**Finding the strain along [0001] under uniaxial stress that gives MoSe2 (R3m) its target uniaxial stress**

At which strain along [0001] under uniaxial stress does the uniaxial stress of MoSe2 (R3m) hit -0.5 GPa, within 0.1 GPa? We find out by running PET-OMat-S+D3(BJ) calculations in UPET. For this study, runs are limited to -2, -1, +1 and +2 %, with nothing in between.

We start at -2 % and get -1.2 GPa.

So far the result is too low. We know that more stretching needs more tensile stress, so that points to +1 % as the next setting. It gives 0.5 GPa.

The straight line through the two most recent runs hits the target around -0.8 %. At -1 %, the nearest available setting, we get -0.6 GPa.

That result is within the tolerance, which wraps up the search after three runs.